### Biaxial strain in the (001) plane as a control on the effective hole mass of Si3GeO8 (P2/m)

This search targets an effective hole mass of 1.241 mₑ, within 0.002 mₑ, for Si3GeO8 (P2/m). The variable is the biaxial strain in the (001) plane, and PBEsol calculations in VASP 6.6.1 supply each value. Runs are available at 0, +1, +2 and +3 % and at no other settings.

The first run, at 0 %, gives 1.237 mₑ. With the first run at the edge of the range and its value too low, every remaining candidate lies on one side. The search turns to +2 % and obtains 1.276 mₑ.

The results at 0 % and +2 % fall on either side of the target. A run at +1 %, in between, gives 1.242 mₑ. This value, 1.242 mₑ at +1 %, meets the target, and the search stops. From an interpolation between the runs, exactly 1.241 mₑ falls at about +0.80 %.